Which biaxial strain in the (11-20) plane gives AlInO3 (R32) the mean nearest-neighbour distance we want?

Using MACE-MPA-0 in MACE, I look for the biaxial strain in the (11-20) plane at which the mean nearest-neighbour distance of AlInO3 (R32) equals 1.9884 Å, within 0.0004 Å. For this exercise, runs are possible at -0.8, 0, +0.8 and +1.6 % only.

I start at 0 % and get 1.9874 Å.

With the value too low, I look at what we know: stretching a crystal usually moves its atoms apart. This points me to +0.8 %, and that run gives 1.9884 Å. That is close enough to 1.9884 Å, and the search ends.